Among 14 films that contain hafnium, we look for a minimum direct gap of 3.060 eV, allowing a tolerance of 0.200 eV. The minimum direct gap is computed with LDA in VASP, one candidate at a time. For each candidate, the mean nearest-neighbour distance from earlier calculations is given in the table below.

| candidate | crystal structure | film | mean nearest-neighbour distance (Å) |
|---|---|---|---|
| HfO2(001) | rutile | 4.8 Å | 1.972 |
| Li2HfO3(100) | C2/m | 9.3 Å | 1.985 |
| Zr2Hf3O10(100) | – | 9 Å, Zr at the surface | 2.044 |
| ZrHfNi2Sn2(11-20) | R3m | 4.2 Å | 2.438 |
| HfSiO4(110) | I4_1/amd | 9.2 Å | 1.708 |
| HfGeO4(100) | Cmmm | 6.5 Å | 1.870 |
| ZrHfO4(001) | P2_1/c | 5.3 Å | 1.953 |
| Hf3Sn2O10(100) | – | 9 Å, Sn at the surface | 2.062 |
| HfTiO4(100) | P-42_1m | 7.0 Å | 1.895 |
| Sr2HfTiO6(100) | I4/m | 8.3 Å | 2.023 |
| HfSnS3(010) | Pnma | 7.4 Å | 2.404 |
| HfSnO4(100) | Cmmm | 10.1 Å | 2.005 |
| Hf3Ti2O10(100) | – | 9 Å, Ti at the surface | 1.962 |
| Zr2HfS6(11-20) | P-3m1 | 9.3 Å | 2.468 |

Earlier results for films that contain hafnium show that those with a larger mean nearest-neighbour distance mostly have a smaller minimum direct gap. This tendency guides the choice among the candidates. For ZrHfO4(001), the first candidate, the minimum direct gap comes out as 3.501 eV. Since the result is too high, the next candidate should have a larger mean nearest-neighbour distance. We choose Zr2Hf3O10(100), with 2.044 Å, and obtain 2.986 eV. No further crystals need to be examined, since this one meets the target within the tolerance.